The question was which of these 13 crystals of space group P-6m2 has a maximum atomic spin moment of 3.58 μB, give or take 0.10 μB. I ran the candidates one by one with revTPSS in VASP. Before these runs, the structures were relaxed with a different method, PBEsol. These are the densities of states near the Fermi level from earlier calculations, one per candidate.

```
candidate,DOS within 0.2 eV of the Fermi level (states/eV per atom)
Ti3Fe3Sn2,0.999
TiNbCo6,0.935
Fe6NiAg,1.252
Cr3Fe3Sn2,0.656
Mn4HgPb,0.809
Co3Pt2Re3,0.967
MnGa2GeO6,0.094
Fe3Ni3Sn2,0.829
Cr4AlSnC2,0.881
NiAgIr6,1.480
MnGa2PbO6,0.120
Co3Ir,1.087
NiAgRh6,1.459
```

Among crystals of space group P-6m2, a higher density of states near the Fermi level mostly goes with a smaller maximum atomic spin moment. That guides the choice here.

1. The first candidate was MnGa2GeO6. Its maximum atomic spin moment came out at 4.00 μB.
2. The result was above the target. So I went to a higher density of states near the Fermi level and chose Cr3Fe3Sn2 (0.656 states/eV per atom). That gave 2.17 μB.
3. A linear estimate from the last two results points to a density of states near the Fermi level near 0.223 states/eV per atom. The closest remaining candidate is MnGa2PbO6 (0.120 states/eV per atom). The result was 3.61 μB.

This one fits, so I stopped here.